Which of 11 crystals that contain lead has a minimum direct gap of 3.09 eV within 0.10 eV? Candidates are calculated one after the other with rSCAN in VASP 6.6.1. Structures were taken from a prior relaxation with PBEsol. The table below gives the mean atomic mass for each candidate.

| candidate | structure | mean atomic mass (u) |
|---|---|---|
| ZrTiPb2S6 | Amm2 | 74.6 |
| CsPbI3 | Pnma | 144.2 |
| ZrHfSnPb3O9 | Pm | 76.9 |
| HfTiPb2O6 | P4mm | 73.7 |
| Zr2SnPb3O9 | P4mm | 71.1 |
| Sr2TiPbO6 | I4/m | 52.6 |
| MgPbSb4O12 | P-31m | 50.6 |
| SnPb6Se7 | R-3 | 136.8 |
| HfSnPb3O7 | I4mm | 85.9 |
| Cs2SnPbI6 | P4/mmm | 135.3 |
| GePbTeS | R3m | 109.9 |

For crystals that contain lead, earlier results indicate that a higher mean atomic mass mostly goes with a smaller minimum direct gap. The next candidate is chosen on this basis.

1. The first candidate is HfSnPb3O7. Its minimum direct gap comes out as 2.44 eV.
2. Since the value is below the target, Zr2SnPb3O9 is chosen next for its lower mean atomic mass of 71.1 u. It yields 3.05 eV.

With 3.05 eV, Zr2SnPb3O9 meets the target. No further candidates are calculated.